## Exercise: screening crystals that contain arsenic for a chosen elastic constant C13

I look among 12 crystals that contain arsenic for one with an elastic constant C13 of 87.7 GPa, within 2.0 GPa. Each candidate is calculated separately with SevenNet-l3i5 in SevenNet 0.13.0. Earlier calculations give the volume per atom for each candidate, as listed here.

\begin{tabular}{lrr}
\hline
candidate & structure & volume per atom (Å³) \\
\hline
Al4SbAs2P & R3m & 24.4 \\
Al8SbAs3P4 & R3m & 22.8 \\
La2AsO2 & I4/mmm & 21.1 \\
Al4AsP3 & P-4m2 & 21.4 \\
GaBAsN & P3m1 & 13.1 \\
Ga3SbAsP & P3m1 & 24.5 \\
Ba2Sc2As2C & P-6m2 & 26.9 \\
Ga2InAs2P & P3m1 & 24.6 \\
Al5Sb4As & R3m & 29.0 \\
Sc3AgAs2Se2 & P-4m2 & 28.7 \\
LaTiAsO6 & P312 & 12.9 \\
AlGa2AsN4 & P-42m & 12.2 \\
\hline
\end{tabular}

In earlier results for crystals that contain arsenic, the volume per atom and the elastic constant C13 mostly move in opposite directions: a larger volume per atom usually means a lower elastic constant C13. I let this guide the search.

1. For AlGa2AsN4, the first candidate, I get an elastic constant C13 of 126.7 GPa.
2. Since the value is too high, I move to La2AsO2, whose volume per atom is larger at 21.1 Å³. The result is 18.7 GPa.
3. Since the value is too low, I move to LaTiAsO6, whose volume per atom is smaller at 12.9 Å³. The result is 86.5 GPa.

This is the crystal I was after, which ends the search.